Among 14 crystals of two elements, we look for one with a band gap of 7.0 eV ± 0.2 eV. Candidates are calculated one by one with WC in GPAW. The crystal structures had been relaxed with r2SCAN before these calculations.

The mean atomic mass of each candidate is already known:

| candidate | structure | mean atomic mass (u) |
|---|---|---|
| SiC | P6_3mc | 20 |
| IrPb | NiAs type | 200 |
| CdP2 | I4_122 | 58 |
| Bi2Se3 | R-3m | 131 |
| V2O5 | Pmmn | 26 |
| TaAg | P4/nmm | 144 |
| CaC2 | I4/mmm | 21 |
| CdF2 | fluorite | 50 |
| GeC | P3m1 | 42 |
| IrP2 | P2_1/c | 85 |
| BeO | P4_2/mnm | 13 |
| TiO2 | rutile | 27 |
| SiO2 | rutile | 20 |
| Sr2Si | Pnma | 68 |

Earlier calculations on crystals of two elements show mean atomic masses and band gaps mostly moving in opposite directions: a higher mean atomic mass tends to come with a smaller band gap. The search relies on this.

SiC is calculated first and gives 2.1 eV. The last result is below the target, so BeO follows, whose mean atomic mass of 13 u is lower. It yields 7.1 eV. The search ends with BeO, which gives 7.1 eV.